## Locating a crystal with a specified bulk modulus among crystals that contain arsenic

This search aimed to find, among 12 crystals that contain arsenic, one whose bulk modulus came within 3 GPa of 74 GPa. Each candidate was calculated in turn with PET-MAD-S 1.6 using UPET 0.3.1. Before the search, the volume per atom of every candidate was available from earlier work, and these values were tabulated as follows.

| candidate | structure | volume per atom (Å³) |
|---|---|---|
| Al3In3As5P | Cm | 25.087 |
| Al3AsP2 | Cc | 21.289 |
| Al2In4SbAs3P2 | P1 | 26.487 |
| Ta3NbAs4P4 | Cm | 17.045 |
| GaIn4Sb3As2 | Imm2 | 30.888 |
| ZnSnSbAs | P-4 | 28.243 |
| Al5Ga2InSb2As6 | Pm | 25.060 |
| AlGaSbAs | Pmm2 | 25.919 |
| AlIn5SbAs3PN | P1 | 25.381 |
| AlIn2As2N | P3m1 | 21.790 |
| Sc2TaVAl2As2 | Pm | 17.019 |
| Ba4CdSnAs4 | Cm | 33.402 |

In selecting candidates, I relied on the trend found earlier for crystals that contain arsenic: those with a larger volume per atom mostly showed a lower bulk modulus. The calculation for AlGaSbAs, the first candidate, gave 58 GPa. The value fell short of the target, and AlIn2As2N, whose volume per atom of 21.790 Å³ was smaller, was calculated next. It gave 75 GPa. This crystal met the target within the tolerance, which concluded the search after two runs.